This workflow looks for the strain along [010] under uniaxial stress that brings the uniaxial stress of Ca2ZnPt (Amm2) to 0.6 GPa, with a tolerance of 0.1 GPa. The calculations use PBE in VASP. No run can be made at settings other than -1.6, -0.8, +0.8 and +1.6 %.

Starting at −1.6 %, the calculation returns −0.5 GPa. So far the value is too low. It is known that more stretching needs more tensile stress, and this points to −0.8 % as the next setting. The run there returns −0.3 GPa. The last step helped without going far enough, so the search goes on to +0.8 %. There the result is 0.3 GPa. A straight line through the last two runs reaches the target at about +1.60 %. The nearest available setting is +1.6 %, which gives 0.6 GPa. That is close enough to the target of 0.6 GPa, and the search stops after four runs.